**A screen of crystals that contain gallium by effective hole mass**

The question here is which of 13 crystals that contain gallium reaches an effective hole mass of 1.13 mₑ, give or take 0.04 mₑ. We calculated the effective hole mass one candidate at a time, using PBEsol in Quantum ESPRESSO 7.5. Here are the band gaps of all the candidates, as found in earlier calculations.

```
candidate           band gap (eV)
Sc6GaInN8 (C2)              0.809
Al3Ga2As2P3 (Cm)            1.323
ScAl4GaN6 (P3m1)            2.695
Zn3GaBN4 (Cc)               0.764
GaBN2 (R3m)                 2.768
AlGa3SbAs3 (Cm)             0.304
Sc2Ga3BiN6 (P3m1)           0.593
Sc2AlGaO6 (P-6m2)           3.194
Al3GaSb3As (Cm)             0.368
GaCuW2O8 (C2/c)             0.783
YGaN2 (I-42d)               2.366
Al4GaIn5P10 (Pm)            1.176
AlGa2InAs4 (P-4m2)          0.374
```

For crystals that contain gallium, a larger band gap usually goes along with a larger effective hole mass, based on earlier results. This helped us choose the next candidate. For Al3GaSb3As, our first candidate, we get an effective hole mass of 0.12 mₑ. This is lower than we want, so we went to YGaN2, whose band gap of 2.366 eV is larger. We get 1.02 mₑ. Following a straight line through the last two points, the target should be at a band gap of roughly 2.610 eV. ScAl4GaN6 (2.695 eV) is the closest remaining candidate, and it gives 0.87 mₑ. For ScAl4GaN6, the result moved away from the target, against the rule of thumb, so the band gap is not all that counts. We carried on with the search. Since the value was below the target, the search moved to a larger band gap with Sc2AlGaO6, at 3.194 eV, which gave 1.13 mₑ. This matches 1.13 mₑ within the tolerance, so the search is over.